Goal: a density of 3.54 g/cm³ (tolerance 0.02 g/cm³) for Al4SbAs3 (Pmm2), by adjusting the share of Sb replaced by P. Method: PET-MAD-S 1.6 in UPET. In this setup, runs are possible only at 0, 33.3, 66.7 and 100 %.

At 33.3 %, the first result was 3.71 g/cm³.

The value is above the target. To find the direction, I tried 100 %, which gave 3.38 g/cm³.

From a straight line through the last two runs I expected the target near 68 %. The run at 66.7 %, the nearest setting, gave 3.55 g/cm³.

The result lies within the tolerance of the target, so no further runs are needed.